Which of 8 crystals of space group P6_3/mmc that contain phosphorus has a minimum direct gap of 1.0 eV, within 0.1 eV? The minimum direct gap is calculated for one candidate at a time. The calculations use r2SCAN in VASP.

For each candidate, the volume per atom has already been calculated. The values are collected below.

```
candidate  volume per atom (Å³)
SrAl2P2                  22.772
CaGa2P2                  20.947
Li3P                     14.509
K3P                      35.009
Na3P                     22.944
SrGa2P2                  22.389
KZnP                     24.172
NaBeP                    16.981
```

Earlier results cover crystals of space group P6_3/mmc that contain phosphorus. In them, the minimum direct gap is mostly smaller where the volume per atom is larger. This helps decide which candidate to try. First comes CaGa2P2. Its result is 1.3 eV. The value is too high. The next crystal, Na3P, has a larger volume per atom: 22.944 Å³. It gives 1.0 eV. The search ends here. This crystal is the one sought.